This search looked among 8 crystals that contain calcium for one with an effective hole mass of 3.97 mₑ, within 0.03 mₑ. Candidates were calculated one after another using TPSS in Quantum ESPRESSO 7.5. Relaxed structures were taken from prior r2SCAN calculations.

Values of the band gap were available from earlier calculations for all candidates. They are collected in the table below.

| candidate | structure | band gap (eV) |
|---|---|---|
| CaCN2 | R-3m | 4.0 |
| CaAl2C2 | P-3m1 | 0.8 |
| CsCaBr3 | cubic perovskite | 4.8 |
| SrCaC2O6 | Pmc2_1 | 5.2 |
| NaCaBr3 | cubic perovskite | 3.5 |
| Ba2CaB2O6 | R-3m | 4.6 |
| Ca4IBr7 | Cm | 4.3 |
| CaS2 | I4/mmm | 1.4 |

Earlier results for crystals that contain calcium showed that those with a larger band gap mostly had a larger effective hole mass. This guided the choice of candidates.

1. The first calculation, for Ca4IBr7, gave an effective hole mass of 1.64 mₑ.
2. The value fell short of the target, so the search moved to a larger band gap, taking SrCaC2O6 (5.2 eV). It gave 3.98 mₑ.

With this, the crystal matching 3.97 mₑ had been found, after two runs.